For ZrSiO4 (P2/c), the density should be 4.560 g/cm³, within 0.008 g/cm³. Which pressure gives this? PBE calculations in the unnamed code are used to find out. The choice of setting is limited to 0, 1.5, 3 and 6 GPa.

At 1.5 GPa, the first run gives 4.450 g/cm³. The current value is too low. Physics tells us that pressure raises the density. This points to 3 GPa, which gives 4.490 g/cm³. The last two runs give a straight line. It reaches the target at about 5.6 GPa. We run at 6 GPa, the nearest setting, and get 4.566 g/cm³. This meets the target 4.560 g/cm³. No further runs are needed.